How share of Se replaced by S controls the maximum atomic spin moment of CrAgTeSe (R3m)

Calculations in Quantum ESPRESSO with LDA are used here. They should find the share of Se replaced by S at which CrAgTeSe (R3m) reaches a maximum atomic spin moment of 2.612 μB, within 0.005 μB. For this search, the available settings are 0, 33.3, 66.7 and 100 %. Values in between cannot be calculated.

We start at 0 %. The result is 2.744 μB.
At the end of the range, the first run gave a value that is too high. That leaves settings on one side only. Next is 33.3 %, which gives 2.625 μB.
Right direction, too short a step. We go on to 66.7 % and get 2.612 μB.
That is close enough to 2.612 μB. The search stops after three runs.